**The strain along [001] under uniaxial stress at which SiGeSn2O8 (Cmm2) reaches the wanted volume per atom**

I looked for the strain along [001] under uniaxial stress at which SiGeSn2O8 (Cmm2) has a volume per atom of 10.19 Å³, within 0.01 Å³. The runs used PBEsol in GPAW. The calculations can only be done at -4.5, -3, -1.5 and 0 %, so those are the values to pick from.

First I tried -3 %. The result was 10.24 Å³. So far the value is too high. Since stretching a crystal usually gives it more volume, the next setting should be -4.5 %. It gives 10.19 Å³. This lies within the tolerance of the target. The search took two runs.